The question is which of 10 elemental crystals has a Fermi velocity of 6.9 ×10⁵ m/s, within 0.4 ×10⁵ m/s. The Fermi velocity is calculated with rev-vdW-DF2 in Quantum ESPRESSO, one candidate at a time. For each candidate, the mean nearest-neighbour distance had already been calculated. These values are as follows.

<table>
<tr><th>candidate</th><th>mean nearest-neighbour distance (Å)</th></tr>
<tr><td>In (Pm-3m)</td><td>3.07</td></tr>
<tr><td>Br (Immm)</td><td>2.62</td></tr>
<tr><td>Sn (I4/mmm)</td><td>3.34</td></tr>
<tr><td>In (fcc)</td><td>3.36</td></tr>
<tr><td>P (P-3m1)</td><td>2.27</td></tr>
<tr><td>Cl (I4/mmm)</td><td>2.61</td></tr>
<tr><td>Cd (I4/mmm)</td><td>2.93</td></tr>
<tr><td>As (Pm-3m)</td><td>2.72</td></tr>
<tr><td>Sb (Pm-3m)</td><td>3.10</td></tr>
<tr><td>In (I4/mmm)</td><td>3.33</td></tr>
</table>

Among elemental crystals, a larger mean nearest-neighbour distance has in earlier results mostly gone with a higher Fermi velocity, which served as a guide in choosing the next candidate. Starting with In (fcc), the calculation gives a Fermi velocity of 13.7 ×10⁵ m/s. As the value is above the target, Cl is chosen next for its smaller mean nearest-neighbour distance of 2.61 Å, and it gives 11.2 ×10⁵ m/s. This is too high, so a crystal with a smaller mean nearest-neighbour distance is taken next: P, with a mean nearest-neighbour distance of 2.27 Å. It gives 6.7 ×10⁵ m/s. Its result meets the target of 6.9 ×10⁵ m/s within the tolerance, which identifies it as the crystal sought.